**Search over strain along [001] under uniaxial stress for a target mean nearest-neighbour distance in TiO2 (P4_2/mnm)**

Calculations with PBE+D3(BJ)-ATM in the unnamed code determine at which strain along [001] under uniaxial stress the mean nearest-neighbour distance of TiO2 (P4_2/mnm) comes to 1.9340 Å within 0.0009 Å. The available settings are limited to -2.4, -1.6, -0.8 and 0 %.

Our starting point is 0 %, with a result of 1.9522 Å. The current value is too high. Since stretching a crystal usually moves its atoms apart, the next run uses -1.6 % and gives 1.9403 Å. A straight line through the last two runs reaches the target at about -2.45 %. The nearest available setting is -2.4 %, which gives 1.9346 Å. This lies within the tolerance of the target, and the search ends here.

The table below lists all runs described above in the order in which we performed them.

| strain (%) | mean nearest-neighbour distance (Å) |
|---|---|
| 0 | 1.9522 |
| -1.6 | 1.9403 |
| -2.4 | 1.9346 |